Locating the strain along the line at right angles to a shortest lattice vector under uniaxial stress that yields the required band gap in InS (single layer)

The aim is to find the strain along the line at right angles to a shortest lattice vector under uniaxial stress at which the band gap of InS (single layer) reaches 1.99 eV, to within 0.01 eV. This is determined from calculations with PBEsol in GPAW 26.7.0. Results can only be obtained for -1.5, -0.75, 0, +0.75 and +1.5 %.

A first run at 0 % yields 1.94 eV.

As the result is too low and the direction is not yet known, a further run is made at +0.75 %. This gives 1.89 eV.

A straight line through the last two runs reaches the target at about -0.75 %. The nearest available setting is -0.75 %, which gives 1.98 eV.

This lies within the tolerance, so the search ends here.